The question is which of 8 crystals of space group P-3m1 has a density of states near the Fermi level of 0.545 states/eV per atom, within 0.010 states/eV per atom. The density of states near the Fermi level was calculated for one candidate at a time, with rSCAN in GPAW. Structural relaxation was carried out separately, with r2SCAN, prior to these calculations. The candidates and their known mean atomic masses are as follows.

<table>
<tr><th>candidate</th><th>mean atomic mass (u)</th></tr>
<tr><td>Al3AsP2</td><td>36</td></tr>
<tr><td>Al3NiCu2</td><td>44</td></tr>
<tr><td>CoAgSn2</td><td>101</td></tr>
<tr><td>Si2Sn</td><td>58</td></tr>
<tr><td>CoPdSn2</td><td>101</td></tr>
<tr><td>Al3NiRu2</td><td>57</td></tr>
<tr><td>CoAuSn2</td><td>123</td></tr>
<tr><td>CoCuSn2</td><td>90</td></tr>
</table>

Among crystals of space group P-3m1, a higher mean atomic mass has generally gone together with a higher density of states near the Fermi level in earlier results. The selection here is guided accordingly.

Starting with Al3NiRu2, the result is 0.220 states/eV per atom.

The value is too low. Moving to a higher mean atomic mass, the next candidate was CoPdSn2, with 101 u, and it gave 0.538 states/eV per atom.

The result agrees with 0.545 states/eV per atom, which identifies this crystal as the one sought.